The question for Sn3Se5S (P3m1) is this: at which strain along [0001] under uniaxial stress does its minimum direct gap come to 0.533 eV, within 0.010 eV? Calculations with PBE+D3(BJ) in VASP will tell us. In answering this, we are restricted to the settings at which a run can be made, namely -4.5, -3, -1.5 and 0 %.

Our first run is made at 0 % and returns 0.798 eV. A value that is too high at an end of the range tells us which way to go, since settings exist on one side only. The next step is −3 %, and this run gives 0.671 eV.

The direction was right and the step too short, so we continue to −4.5 % and find 0.535 eV. That falls within the tolerance, so no further runs are needed, and the search is complete after three runs.

To summarise the procedure, the table lists every run described so far, in the sequence in which it was performed.

| strain (%) | minimum direct gap (eV) |
|---|---|
| 0 | 0.798 |
| −3 | 0.671 |
| −4.5 | 0.535 |